### Finding a crystal with a target formation energy among crystals that contain iridium

Out of 12 crystals that contain iridium, which has a formation energy of −0.66 eV/atom, within 0.05 eV/atom? I computed candidates one after another with PBE+U in VASP. Known mean atomic mass of each candidate:

\begin{tabular}{lr}
\hline
candidate & mean atomic mass (u) \\
\hline
Gd3NiIr (C2/m) & 145 \\
CoPtIr2O6 (P2/m) & 73 \\
Rb6CoIr3O12 (R-3) & 61 \\
Eu3Ir4Pb4 (I-43m) & 187 \\
Gd2Ga3Ir (P6\_3/mmc) & 119 \\
Mn2Ir2O7 (Fd-3m) & 55 \\
NiIr3O6 (Cmmm) & 73 \\
Gd4Ir9Ge5 (R-3m) & 151 \\
Ca2CrIrO6 (P-1) & 42 \\
Gd2Ir3Si5 (Ibam) & 103 \\
Eu3In4Ir4 (I-43m) & 153 \\
Eu2In8Ir (P4/mmm) & 129 \\
\hline
\end{tabular}

For crystals that contain iridium, previous calculations show mean atomic mass and formation energy mostly rising together: a higher mean atomic mass, a higher formation energy. The choice follows from that.

1. The first candidate is Eu3In4Ir4, with a formation energy of −0.34 eV/atom.
2. Above the target. A lower mean atomic mass is tried with Eu2In8Ir (129 u), which gives −0.34 eV/atom.
3. Since the value is too high, the next candidate is Gd2Ir3Si5, whose mean atomic mass is lower (103 u). Result: −0.96 eV/atom.
4. A straight line through the last two results puts the target at a mean atomic mass of about 116 u. Closest among those left is Gd2Ga3Ir (119 u), which gives −0.69 eV/atom.

That is the one, so no further candidates need to be checked.